# Ga6Te3Se2S (single layer) and the strain along a shortest lattice vector under uniaxial stress needed for a target band gap

At which strain along a shortest lattice vector under uniaxial stress does the band gap of Ga6Te3Se2S (single layer) reach 2.40 eV, within 0.02 eV? Calculations with PBE0 in the unnamed plane-wave code answer this. A prior relaxation with PBE fixes the crystal structures used here. Each candidate setting must come from this list: 0, +1.5, +3 and +6 %.

A first calculation at 0 % yields 2.49 eV. The search starts at an extreme setting, and the value there is too high. That leaves only one direction to go. Setting +3 % comes next and yields 2.32 eV. Fitting a straight line to the last two runs, we expect the target at about +1.6 %. The run at +1.5 %, the nearest setting, returns 2.41 eV. This result lies close enough to the target of 2.40 eV, and the search ends after three runs.